This search goes through 13 films that contain silicon to find one with an ionisation energy of 8.90 eV, within 0.10 eV. The ionisation energy is calculated for one candidate at a time, using r2SCAN in GPAW 26.7.0. For each candidate, the band gap is already known from earlier calculations:

<table>
<tr><th>candidate</th><th>crystal structure</th><th>film</th><th>band gap (eV)</th></tr>
<tr><td>SiC(10-10)</td><td>wurtzite</td><td>13.4 Å, H-capped</td><td>3.01</td></tr>
<tr><td>SiO2(100)</td><td>P4_12_12</td><td>5.0 Å</td><td>6.72</td></tr>
<tr><td>SiGe3(11-20)</td><td>R3m</td><td>7.9 Å, H-capped</td><td>1.44</td></tr>
<tr><td>BeSiAs2(110)</td><td>I-42d</td><td>7.5 Å</td><td>0.75</td></tr>
<tr><td>Si2Ge3Sn(100)</td><td>Pmn2_1</td><td>4.0 Å, H-capped</td><td>2.29</td></tr>
<tr><td>Si2GeN4(010)</td><td>P2_1/m</td><td>5.9 Å</td><td>1.98</td></tr>
<tr><td>NbSi2BiO8(100)</td><td>I-4m2</td><td>10.2 Å</td><td>1.95</td></tr>
<tr><td>SiGeSn(11-20)</td><td>P3m1</td><td>8.3 Å, H-capped</td><td>1.30</td></tr>
<tr><td>NaLiSiH6(110)</td><td>F-43m</td><td>5.0 Å</td><td>2.74</td></tr>
<tr><td>CuSi2N3(110)</td><td>Cmc2_1</td><td>4.7 Å</td><td>3.08</td></tr>
<tr><td>Ba2Si(111)</td><td>antifluorite</td><td>4.6 Å</td><td>0.37</td></tr>
<tr><td>HfSi2C3(110)</td><td>Cmc2_1</td><td>14.9 Å</td><td>0.67</td></tr>
<tr><td>SiSn(0001)</td><td>P-6m2</td><td>7.0 Å, H-capped</td><td>0.76</td></tr>
</table>

Among films that contain silicon, a larger band gap has mostly gone together with a higher ionisation energy in earlier results, which helps guide the choice here.

Our first calculation is for BeSiAs2(110). The result is 5.48 eV.

Too low, so the next candidate should have a larger band gap. We take CuSi2N3(110) (3.08 eV) and get 5.48 eV.

That is too low. The next candidate, SiO2(100), has a larger band gap (6.72 eV) and gives 8.91 eV.

This crystal meets the target of 8.90 eV within the tolerance, and the search ends.